Adjusting pressure to reach a target mean nearest-neighbour distance for YB2 (P6/mmm)

We sought the pressure at which the mean nearest-neighbour distance of YB2 (P6/mmm) reaches 2.169 Å, within 0.003 Å, using r2SCAN calculations in the unnamed plane-wave code. Runs are available at 0, 3, 6 and 12 GPa and at no other settings.

The initial setting of 0 GPa results in 2.175 Å. The value obtained so far is too high. Since pressure usually brings the atoms closer together, the next run was made at 6 GPa, which gives 2.150 Å. As the target falls between the results for 0 GPa and 6 GPa, the next run was placed at 3 GPa. The value obtained is 2.162 Å. Settings 0 GPa and 3 GPa are adjacent among those available, and the target of 2.169 Å lies between their results, yet neither result falls within the tolerance. The closer of the two is 0 GPa, with 2.175 Å. A linear interpolation between the two results reaches the target at about 1.4 GPa.

The table below lists all the calculations described above in the order in which they were carried out.

```
pressure (GPa)  mean nearest-neighbour distance (Å)
0                                             2.175
6                                             2.150
3                                             2.162
```